# Finding the strain along [001] under uniaxial stress that gives TiO2 (Pbcn) a chosen band gap

For TiO2 (Pbcn), the task is to find the strain along [001] under uniaxial stress at which the band gap equals 2.62 eV to within 0.01 eV. The runs below are LDA calculations done in CP2K. You may choose only among -1, -0.5, 0, +0.5 and +1 %, since no other settings can be run.

A first calculation at 0 % yields 2.59 eV.

The result lies too low. One point alone does not show the trend, so we add a run at −0.5 %, which yields 2.62 eV.

That is close enough to 2.62 eV, and no further runs are needed.